The task is to find a crystal with a minimum direct gap of 3.46 eV, within 0.10 eV. There are 8 crystals that contain tantalum to choose from. We calculate them one by one with PBE0 in VASP 6.6.1. We did not relax the structures again. They had been relaxed with PBEsol before. For each candidate we already know the mean atomic mass:

| candidate | structure | mean atomic mass (u) |
|---|---|---|
| Sr2TaAlO6 | R-3 | 47.9 |
| TaCu3S4 | P-43m | 62.5 |
| YTaO4 | I-4m2 | 55.6 |
| TaGaCd2P4 | Pmm2 | 74.9 |
| Sr2ScTaO6 | C2/c | 49.7 |
| Ba2TaBiO6 | Pmm2 | 76.1 |
| TaNbO5 | Pm | 50.6 |
| Cs2TaNbO6 | Fm-3m | 63.6 |

Among crystals that contain tantalum, a higher mean atomic mass mostly goes with a smaller minimum direct gap. Earlier results show this. It guides our choice. The first candidate is TaNbO5. Its minimum direct gap comes out as 4.50 eV. The result is too high. A crystal with a higher mean atomic mass should help. We choose YTaO4, at 55.6 u, and get 5.26 eV. The result for YTaO4 moved away from the target, against the rule of thumb. So the mean atomic mass is not all that counts. We continue the search. To bring the value down toward the target, we pick a crystal with a higher mean atomic mass, namely TaGaCd2P4 with 74.9 u. It yields 1.72 eV. The straight line through the last two results reaches the target at a mean atomic mass of about 65.4 u, and Cs2TaNbO6 (63.6 u) is closest among those left. It gives 3.41 eV. With this crystal the search is complete.